Search among 12 crystals of two elements for one with a density of 9.47 g/cm³, with a tolerance of 0.30 g/cm³. The density of each candidate is calculated in turn, with r2SCAN in the unnamed plane-wave code.

Below, each candidate with its mean atomic mass, which is known beforehand.

```
candidate	mean atomic mass (u)
TiMo3 (Pm-3n)	83.9
ZrRu3 (Cu3Au type)	98.6
CuO (zinc blende)	39.8
LaN2 (fluorite)	55.6
YAg2 (I4/mmm)	101.5
RuSn2 (I4/mcm)	112.8
Mg3Sb2 (Pn-3m)	63.3
MnO (wurtzite)	35.5
Nb3Mo (Fm-3m)	93.7
HfS (WC type)	105.3
Li5Cd2 (R-3m)	37.1
La2O3 (R-3)	65.2
```

Previous data on crystals of two elements link a higher mean atomic mass to a higher density in most cases, and that steers which candidate comes next. Starting with Li5Cd2, the result is 3.36 g/cm³. Below target, so the next pick is YAg2, whose mean atomic mass, 101.5 u, is higher. Result: 7.95 g/cm³. Too low. Next is RuSn2, which has a higher mean atomic mass (112.8 u), giving 9.57 g/cm³. This is the crystal we were looking for, so the search stops here.